Density of CaClF (P4/nmm) as a function of biaxial strain in the (100) plane

Which biaxial strain in the (100) plane gives CaClF (P4/nmm) a density of 2.869 g/cm³, within 0.007 g/cm³? This is found by calculation, with PBE in Quantum ESPRESSO. Runs are possible only at 0, +1.2, +2.4 and +3.6 %.

The first run, at 0 %, gives 2.959 g/cm³. So far the result is too high. It is known that stretching a crystal usually lowers its density. The search therefore moves to +1.2 %, which gives 2.913 g/cm³. Drawing a straight line through the last two results puts the target near +2.3 %. At +2.4 %, the nearest available, the value is 2.867 g/cm³. The result is within the tolerance. The search is complete after three runs.